Finding a crystal with a chosen density among crystals that contain rhodium

This section searches 10 crystals that contain rhodium for one with a density of 12.43 g/cm³. A deviation of 0.20 g/cm³ is allowed. Each candidate is calculated separately with SevenNet-l3i5 in SevenNet 0.13.0.

The following table gives the mean atomic mass of each candidate, which is already known.

```
candidate	mean atomic mass (u)
RhBi (NiAs type)	155.94
RhPb2 (I4/mcm)	172.44
Al6NiRh3IrRu (Fmmm)	68.55
Co2NiRhP2 (P-62m)	56.90
NiRh2O4 (spinel)	46.93
Al4NiRh2Ir (Pmm2)	70.58
BaAgRhAs2 (I-4m2)	99.59
RhRu11 (Pmm2)	101.22
RhPSe (P2_13)	70.95
PtRh (R-3m)	149.00
```

Among crystals that contain rhodium, a higher mean atomic mass mostly goes with a higher density. This is known from earlier results. It helps us choose the next candidate.

The first candidate is RhBi. Its density comes out as 11.94 g/cm³. This result is too low. So the next candidate should have a higher mean atomic mass. I chose RhPb2, with a mean atomic mass of 172.44 u. It gives 12.44 g/cm³. This crystal meets the target. No further candidates need to be checked.